Screening crystals of two elements for a chosen minimum optical phonon frequency

The task: among 10 crystals of two elements, find one with a minimum optical phonon frequency of 63.12 cm⁻¹, give or take 5.00 cm⁻¹. Each candidate is calculated separately with r2SCAN, using VASP. From earlier calculations we already know the mean nearest-neighbour distance of every candidate:

```
candidate,mean nearest-neighbour distance (Å)
Ge5Sn3 (P-43m),2.559
Au3Pt2 (R-3m),2.843
NiAs2 (fluorite),2.519
Al3Pd5 (Cmmm),2.593
Co2Ag (CdI2 type),2.474
GeO2 (rutile),1.881
MoN (WC type),2.181
SrB6 (Pm-3m),1.902
Si7C (I-42m),2.096
AlIn (P4/mmm),3.035
```

This trend holds for crystals of two elements in earlier results: a larger mean nearest-neighbour distance mostly comes with a lower minimum optical phonon frequency. It helps us decide which candidate to try. We start with NiAs2, which gives 156.48 cm⁻¹. Too high a result points to a larger mean nearest-neighbour distance, and Au3Pt2, at 2.843 Å, is calculated next, yielding 30.00 cm⁻¹. Being below the target, the result points to a smaller mean nearest-neighbour distance. For Al3Pd5 (mean nearest-neighbour distance 2.593 Å), the calculation gave 49.09 cm⁻¹. Since the result is too low, Ge5Sn3 comes next. Its mean nearest-neighbour distance of 2.559 Å is smaller. The calculation gives 63.02 cm⁻¹. That matches the target of 63.12 cm⁻¹, so the search ends with this crystal.